For SiO2 (rutile), we search for the strain along [001] under uniaxial stress that gives a minimum direct gap of 7.525 eV within 0.020 eV, calculating each setting with HSE06@PBE in GPAW. Keep in mind that the geometries come from a PBEsol relaxation carried out beforehand. Keep in mind that calculations are available only at 0, +0.75, +1.5 and +2.25 %, so the answer has to be one of these settings.

At +2.25 %, the first calculation yields 7.202 eV. A value that is too low at an extreme setting leaves only one direction open. Accordingly, +0.75 % was examined next, and it gave 7.410 eV. Drawing a straight line through the last two results, we expect the target at about -0.08 %. The nearest setting we can use is 0 %, and it gives 7.514 eV. The result lies within the tolerance, and we are done.